This run series determines the biaxial strain in its plane at which the film height of Mo2Te3S (single layer) reaches 3.68 Å, within 0.01 Å. Each run is a PBEsol calculation in VASP 6.6.1. The available settings are limited to 0, +1.2, +2.4 and +4.8 %.

Run one uses 0 %. It yields 3.75 Å. With +1.2 %, the second run gives 3.72 Å. It is chosen because the first run, made at the end of the range, gave a value that is too high. Only one side of the range was left to search. A straight line through the last two runs reaches the target at about +2.8 %. The nearest available setting is +2.4 %. The run at +2.4 % gives 3.69 Å. The result matches the target of 3.68 Å within the tolerance. No further runs are needed.